Screening crystals that contain gallium for a target minimum direct gap

Among 12 crystals that contain gallium, we look for a minimum direct gap of 0.798 eV, within 0.100 eV, and run PBE in VASP on one candidate at a time.

The known mean atomic mass of all candidates appears in the table below.

```
candidate     structure  mean atomic mass (u)
GaInAsP          Pmc2_1                 72.61
ScZnGaO4            R3m                 34.87
Y2Sc2GaN5           R3m                 40.75
Al3Ga2Sb3As2         Cm                 73.55
AlGaSbP            Pmm2                 62.36
Al2GaIn4P7          R3m                 57.13
AlGa7N8              Cm                 39.19
Cs2RbGaF6         Fm-3m                 53.50
Ga3InN4              Pm                 47.50
Al4GaInN6          P3m1                 31.38
LuGaO3             Imm2                 58.54
Al6GaBN8          P-42m                 22.16
```

Earlier results for crystals that contain gallium show that those with a higher mean atomic mass mostly have a smaller minimum direct gap. This guides the choice of candidates.

The first candidate is ScZnGaO4, and its minimum direct gap comes out as 2.262 eV. Since the value lies above the target, we choose a higher mean atomic mass and calculate Ga3InN4 (47.50 u), which gives 0.824 eV. The search therefore ends with this crystal after two runs.